The question is which biaxial strain in the (001) plane brings the strain normal to the plane of FeAs (Pnma) to −1.172 %, within 0.200 %. Calculations with PET-OMat-S in UPET answer it. The set of possible settings is limited to -3, -1.5, +1.5 and +3 %.

At −1.5 %, the first result is 1.130 %. So far the result is too high. Since a crystal that is stretched in a plane usually gets thinner across it, the next setting is +3 %. It gave −2.269 %. Fitting a straight line to the last two points puts the target at about +1.5 %. The run at +1.5 %, the nearest option, gives −1.160 %. This is within the tolerance. The search ends.